**Adjustment of the biaxial strain in the (001) plane for a chosen minimum direct gap of SnPb3Te4 (P4/mmm)**

I searched for the biaxial strain in the (001) plane at which the calculated minimum direct gap of SnPb3Te4 (P4/mmm) equals 0.50 eV within 0.01 eV. All runs used PBE in VASP 6.6.1. Only a fixed set of settings could be run, namely -2.4, -1.2, 0, +1.2 and +2.4 %.

A first run at −2.4 % resulted in 0.27 eV. Since the first result, taken at the outermost setting, was too low, only one direction was left to explore. The next run used 0 % and returned 0.43 eV. From a straight line through the previous two runs, I estimated about +1.1 %. The nearest setting available was +1.2 %, where the value came out as 0.47 eV. A linear estimate from the last two results puts the target near +2.1 %. I used the closest available setting, +2.4 %, which gave 0.50 eV. Since this value lies within the tolerance, no further runs were needed, and the search took four runs in total.